Dependence of the mean nearest-neighbour distance of Si7Ge (Amm2) on pressure

Question: at which pressure does the mean nearest-neighbour distance of Si7Ge (Amm2) reach 2.343 Å, within 0.002 Å? The answer is obtained from PET-OMAD-S calculations in UPET 0.3.1. Calculations are available only at 0, 1.5, 3, 4.5 and 6 GPa.

The first run, at 6 GPa, gives 2.309 Å. It is known that pressure usually brings the atoms closer together. As the value so far is too low, the search continued with 3 GPa. The result was 2.331 Å. The straight line through the previous two results meets the target at roughly 1.4 GPa, so the next run is at 1.5 GPa, the closest setting available. It gives 2.343 Å. The deviation from the target 2.343 Å is within the tolerance, so the search stops here.